### Searching boron vacancies for a target defect formation energy

I look among 10 boron vacancies for one with a defect formation energy of 1.7 eV within 0.4 eV, calculating each candidate in turn with PBE in VASP 6.6.1. From earlier calculations, I already have the outward shift of the neighbours for every candidate:

```
candidate,crystal structure,defect,mean outward shift of neighbours (Å)
LiGeB4,Pmmm,"B vacancy (site 2 of 2), cell of 23 atoms",0.24
NbWB4,P-6m2,"B vacancy (site 2 of 6), cell of 47 atoms",0.11
TaB2,P6/mmm,"B vacancy, +0.75% biaxial strain in the (0001) plane, cell of 23 atoms",-0.01
NiB,Cmcm,"B vacancy, cell of 23 atoms",-0.01
GaBP2,R3m,"B vacancy, +1.6% biaxial strain in the (0001) plane, cell of 27 atoms",0.03
AlBAs2,P-4m2,"B vacancy, cell of 31 atoms",0.03
NbBO4,I4_1/amd,"B vacancy, cell of 35 atoms",0.09
CsBe2BO3F2,R32,"B vacancy, cell of 35 atoms",0.13
B2SbAs,R3m,"B vacancy (next to 3 As and 1 Sb), cell of 27 atoms",-0.01
CoNiB2,Amm2,"B vacancy (site 2 of 2), cell of 23 atoms",-0.03
```

I chose candidates with this in mind: among boron vacancies, earlier results show that the defect formation energy is mostly higher where the outward shift of the neighbours is larger.

1. I start with the B vacancy in CsBe2BO3F2, whose defect formation energy comes out at 11.4 eV.
2. Too high, so next comes the B vacancy in CoNiB2 with a smaller outward shift of the neighbours of −0.03 Å, giving 0.6 eV.
3. To bring the value up, I pick the B vacancy in TaB2, with a larger outward shift of the neighbours (−0.01 Å), and get −0.3 eV.
4. Contrary to the rule of thumb, the B vacancy in TaB2 took the value further from the target. The outward shift of the neighbours clearly does not decide everything, and I go on. To bring the value up, I pick the B vacancy in GaBP2, with a larger outward shift of the neighbours (0.03 Å), and get 1.8 eV.

It matches the target of 1.7 eV, so the search ends with this crystal.